I look among 12 crystals of space group C2/c that contain oxygen for one with a minimum direct gap of 5.766 eV, within 0.100 eV. Each candidate is calculated separately with PBE in CP2K 2026.2. Before these calculations, I relaxed the crystal structures with a different method, PBEsol. The following table gives the known mean atomic mass of every candidate.

| candidate | mean atomic mass (u) |
|---|---|
| Ge2SnO6 | 40.00 |
| HfMo2O8 | 45.31 |
| KSbO2 | 48.21 |
| ZnCdSi2O6 | 33.00 |
| LuTaO4 | 69.99 |
| TaAlO4 | 45.32 |
| Ca2TeO5 | 35.97 |
| MgSiO3 | 20.08 |
| MgH2SO5 | 15.38 |
| LiVO3 | 21.18 |
| SrAl4O7 | 25.63 |
| RbSbO2 | 59.81 |

For crystals of space group C2/c that contain oxygen, a higher mean atomic mass has mostly gone with a smaller minimum direct gap in earlier results, and this guides my choice. My first calculation is for SrAl4O7, which gives 3.946 eV. I need a higher value, so I go to a crystal with a lower mean atomic mass. For MgH2SO5, with 15.38 u, I get 5.719 eV. With this result I have found the crystal I was looking for.